We want to find the pressure at which the lattice parameter c of ZrSnPb2O6 (I4/m) comes to 8.1319 Å, to within 0.0070 Å, and use LDA calculations in SIESTA for this purpose. Runs exist for 0, 4, 8 and 16 GPa and for no other settings, so the question has to be answered on this grid.

The first run, at 0 GPa, gives 8.2774 Å. Our current result is too high. We know from physics that pressure usually shortens the lattice parameters. This points to 8 GPa as the next setting, and the calculation gives 8.1951 Å. The linear estimate from the last two runs is about 14.1 GPa. The nearest available setting is 16 GPa, and there the value is 8.1289 Å. This result is close enough to the target of 8.1319 Å, and the search stops after three runs.